### Which of the crystals that contain zirconium has the wanted shear modulus

To find which of 12 crystals that contain zirconium comes within 3.00 GPa of a shear modulus of 32.24 GPa, I ran SevenNet-0 in SevenNet for one candidate at a time. The mean nearest-neighbour distance for each candidate, from earlier calculations:

\begin{tabular}{lr}
\hline
candidate & mean nearest-neighbour distance (Å) \\
\hline
BaZrN2 (R-3m) & 2.43 \\
Zr6C5N (P-3m1) & 2.34 \\
ZrHfWMo3 (R3m) & 2.84 \\
ZrCo2 (cubic Laves) & 2.59 \\
ZrHfGe2O8 (C222) & 1.95 \\
LuZrHf2 (Pmm2) & 3.17 \\
Zr6ZnPt (Pm-3) & 2.81 \\
Zr2HfNi3Sn3 (Imm2) & 2.65 \\
ZrTaCl6 (Fm-3m) & 2.45 \\
Ce2ZrS6 (P-3m1) & 2.73 \\
ZrTi2NbO8 (P-1) & 2.00 \\
Ba3ZrHf2O9 (P4/mmm) & 2.28 \\
\hline
\end{tabular}

The choice of candidates rests on earlier results for crystals that contain zirconium: those with a larger mean nearest-neighbour distance mostly have a lower shear modulus.

First candidate: ZrTi2NbO8, giving 76.98 GPa.

The value is too high, so a larger mean nearest-neighbour distance is needed. BaZrN2, at 2.43 Å, gives 72.67 GPa.

Above the target. Zr6ZnPt has a larger mean nearest-neighbour distance, 2.81 Å, and gives 13.74 GPa.

Since the value is too low, the next choice is ZrCo2, whose mean nearest-neighbour distance is smaller at 2.59 Å. The result is 44.97 GPa.

A linear estimate through the last two results puts the mean nearest-neighbour distance at about 2.68 Å. The nearest remaining crystal, Zr2HfNi3Sn3 at 2.65 Å, gives 30.82 GPa.

This is the crystal I was looking for, so the search ends here.